# Finding the thickness of a film with (11-20) faces that gives GaAlAs2 (P3m1) the minimum direct gap I want

The aim is to locate the thickness of a film with (11-20) faces for which the minimum direct gap of GaAlAs2 (P3m1) comes to 2.412 eV within 0.040 eV, using HSE06@PBE in GPAW 26.7.0. These calculations start from structures that had already been relaxed with r2SCAN. Keep in mind that the available settings are limited to 4, 8, 12 and 16 Å.

The first run, at 12 Å, gives 2.074 eV. This falls short of the target, but one point alone does not tell the direction, so the next run is at 16 Å. It gives 1.908 eV.

The last step went the wrong way, so the next run is on the other side, at 8 Å, giving 2.423 eV. The result is within the tolerance, which ends the search after three runs.